# Search among films that contain germanium for a set electron affinity

Using the unnamed code with PBE, candidates among 12 films that contain germanium are calculated one by one until one has an electron affinity of 4.54 eV, within 0.05 eV. The table below gives the mean nearest-neighbour distance of the candidates as found in earlier calculations.

```
candidate        crystal structure                     film  mean nearest-neighbour distance (Å)
SiGeO4(010)                 P2_1/c                    6.6 Å                                 1.77
Zn3GeO4(11-20)                 R3m                    8.5 Å                                 1.91
Si2GeC(110)                 Pmc2_1                   12.0 Å                                 2.00
SiGeN2O(010)                    Cm                    7.5 Å                                 1.70
Li2GeO3(100)                Cmc2_1                   14.5 Å                                 1.81
Sc2GeTe3Se(100)               Imm2                    5.8 Å                                 2.71
BaLi2GeS4(100)               I-42m                   13.4 Å                                 2.41
MgGeN2(11-20)                 P3m1                    9.7 Å                                 1.87
ZnGeN2(11-20)                  R3m                    6.4 Å                                 1.86
TiGe(0001)                P6_3/mmc                    7.6 Å                                 2.52
Cu2GeSe3(010)                   Cc                   11.9 Å                                 2.40
K2Au2GeSe4(010)                  –  10 Å, Se at the surface                                 2.62
```

For films that contain germanium, earlier results link a larger mean nearest-neighbour distance with a smaller electron affinity in most cases. Candidates are picked with this in mind.

Run 1 is ZnGeN2(11-20). Result: 4.88 eV. Since the value is too high, a crystal with a larger mean nearest-neighbour distance is chosen next. This is Si2GeC(110), with 2.00 Å, and it gives 4.08 eV. The last two results, joined by a straight line, point to a mean nearest-neighbour distance of about 1.92 Å. Taking Zn3GeO4(11-20), at 1.91 Å, gives 4.54 eV. Close enough to 4.54 eV, so this crystal is the answer. Stopped after three runs.